Here is a search problem. For ScCu2 (I4/mmm), at which pressure does the density come to 6.57 g/cm³ within 0.03 g/cm³? The runs use PBE in Quantum ESPRESSO. Keep in mind that results can be obtained for 0, 2.5, 5 and 10 GPa only, so those are the settings we can check.

The first run, at 0 GPa, gives 6.28 g/cm³.
With the result too low, we use a piece of physics: pressure raises the density. That puts the next setting at 2.5 GPa, and the calculation gives 6.42 g/cm³.
A straight line through the last two runs reaches the target at about 5.2 GPa. The nearest available setting is 5 GPa, and it gives 6.55 g/cm³.
That meets the target: at 5 GPa, the value is 6.55 g/cm³, which is close enough to 6.57 g/cm³. The search took three runs.